Which of the films with (0001) faces has the wanted work function

This entry searches 12 films with (0001) faces for a work function of 5.39 eV, within 0.06 eV. Each candidate is calculated in turn with r2SCAN in the unnamed plane-wave code. Earlier calculations provide these values of the mean nearest-neighbour distance:

```
candidate        crystal structure                     film  mean nearest-neighbour distance (Å)
HfSn2(0001)                      –  13 Å, Sn at the surface                                 2.96
TaGeAs(0001)                     –   9 Å, As at the surface                                 2.64
LiAg3(0001)               P6_3/mmc                   11.7 Å                                 2.82
Ga3Pt2(0001)                 P-3m1                   10.5 Å                                 2.56
Mg3Mn3Ir2(0001)                  –   8 Å, Mg at the surface                                 2.42
MgCuO3(0001)                   R-3                   13.7 Å                                 1.91
InCu2Sn2(0001)                   –  13 Å, In at the surface                                 2.63
MoPb2(0001)                 P6_222                    5.0 Å                                 2.78
Ni3S2(0001)                    R32                    7.1 Å                                 2.20
BaMo3Te3(0001)              P6_3/m                    9.1 Å                                 2.80
Co(0001)                       hcp                    9.9 Å                                 2.42
MoSiSn(0001)                P3_212                   11.7 Å                                 2.59
```

Earlier results for films with (0001) faces show that a larger mean nearest-neighbour distance mostly goes with a smaller work function. This guides the choice of candidates.

The first candidate is MoSiSn(0001). Its work function comes out at 4.22 eV.

Too low. Ni3S2(0001) is chosen next for its smaller mean nearest-neighbour distance of 2.20 Å. The result is 5.36 eV.

This crystal is the match. The search took two runs.